## Adjusting the pressure to reach a wanted lattice parameter b in LiBO2 (P2_1/c)

Our target is a lattice parameter b of 4.339 Å for LiBO2 (P2_1/c), with a tolerance of 0.002 Å. The quantity to vary is the pressure. Calculations are done with PET-OMAD-S in UPET. The calculations are limited to the settings 0, 2, 4 and 6 GPa.

We begin at 2 GPa. The result is 4.352 Å. We have a value that is too high. It is known that pressure usually shortens the lattice parameters. That points the search toward 4 GPa. With 4 GPa we obtain 4.339 Å. This lies within the tolerance, so we are done.